Which of 16 crystals that contain gallium reaches a maximum zone-centre phonon frequency without LO shift of 575.9 cm⁻¹, within 20.0 cm⁻¹? We answer by computing candidates in turn with MACE-MPA-0+D3(BJ) in MACE 0.3.16.

Previous calculations provide the volume per atom for all candidates. The table below collects them.

```
candidate,structure,volume per atom (Å³)
Na2GaH4ClO4,P4/nmm,12.115
Ga2In2Bi3As,R3m,32.295
GaInCu2O4,P2/m,12.597
Al5Ga2As7,C2,22.814
LuGaO3,R32,11.612
LuGa3O6,Cm,11.795
BaLaGaO4,I4mm,14.235
LuYGa2O6,I-42m,10.917
SrYGaO4,I4mm,12.665
YGaN2,I4_1/amd,12.320
ScAlGa2O6,R3,9.896
Ca2TaGaN4,P4mm,13.761
GaInSe2,Pmn2_1,27.287
AlGaP2Se8,C2,25.406
Ga3In5Se8,P3m1,28.064
Y2GaInS6,P-6m2,23.358
```

Earlier results for crystals that contain gallium show that a larger volume per atom mostly goes with a lower maximum zone-centre phonon frequency without LO shift. This trend guides the choice of candidates. The search begins with Ca2TaGaN4. Its maximum zone-centre phonon frequency without LO shift is 718.2 cm⁻¹. This exceeds the target. The next candidate has a larger volume per atom. We choose Al5Ga2As7, with 22.814 Å³, which yields 346.4 cm⁻¹. The result is too low. We therefore pick a crystal with a smaller volume per atom: BaLaGaO4, at 14.235 Å³. It gives 571.2 cm⁻¹. With this result inside the tolerance, the search identifies this crystal and stops.